Among 15 crystals that contain gallium, we look for a band gap of 1.45 eV with a tolerance of 0.10 eV. The band gap of each candidate is calculated with PBEsol in SIESTA, one at a time. Earlier calculations give the mean nearest-neighbour distance of each candidate, as listed below.

```
candidate     structure  mean nearest-neighbour distance (Å)
AlGa3P4            P3m1                                 2.37
GaInP2               Pm                                 2.43
GaSi              I-4m2                                 2.59
ZrGaP2F           P-6m2                                 2.35
Li4AlGa3O8           C2                                 1.85
Y2GaInN4          I-4m2                                 2.19
Na3GaF6           Fm-3m                                 2.12
Ga2SbAs          Pmn2_1                                 2.51
MnGaNi2         Heusler                                 2.48
Ga2SbAs2P          Imm2                                 2.47
GaCuS2           P4/mmm                                 2.47
LiGa2AgSe4          I-4                                 2.47
GaAuTe2          I4/mcm                                 2.86
CaZrGa2O6           R32                                 2.00
AlGaIn3As2P3         Cm                                 2.45
```

For crystals that contain gallium, earlier results give a useful rule: when the mean nearest-neighbour distance is larger, the band gap is mostly smaller. The choice below follows this rule.

1. Candidate 1 is GaInP2, with a calculated band gap of 0.85 eV.
2. Too low. Following the rule of thumb, we pick ZrGaP2F, with a smaller mean nearest-neighbour distance of 2.35 Å. The result is 0.00 eV.
3. For ZrGaP2F, the value went the wrong way, contrary to the rule of thumb. This shows that the mean nearest-neighbour distance is not the only factor. We continue. To raise the result, we choose a smaller mean nearest-neighbour distance. The candidate Na3GaF6 (2.12 Å) gives 5.41 eV.
4. This is too high, so the next candidate should have a larger mean nearest-neighbour distance. We take Y2GaInN4, whose mean nearest-neighbour distance is 2.19 Å. It gives 1.44 eV.

This crystal meets the target of 1.45 eV within the tolerance. The search ends here, after four runs.